### Biaxial strain in its plane as a control parameter for the electron affinity of Mo2SeS3 (single layer)

The biaxial strain in its plane at which the electron affinity of Mo2SeS3 (single layer) equals 4.146 eV within 0.020 eV is sought. Calculations are carried out with PBEsol in GPAW 26.7.0. These calculations were performed on structures that had already been relaxed at the PBE level. Runs are possible at the following settings only: -0.8, 0, +0.8 and +1.6 %.

At 0 %, a value of 4.211 eV is obtained in the first run. This value is above the target. Since the direction of the required change cannot be inferred from a single run, a second run is made at +0.8 %, which gives 4.334 eV.

The last step went in the wrong direction, so the next run is made on the other side, at -0.8 %. It gives 4.092 eV. The target of 4.146 eV is bracketed by the results for -0.8 % and 0 %, two adjacent settings, and no further setting can be tried. Since neither result is within the tolerance, the search is ended without a match. The closest result, 4.092 eV, belongs to -0.8 %. Interpolating linearly gives about -0.44 % for the target.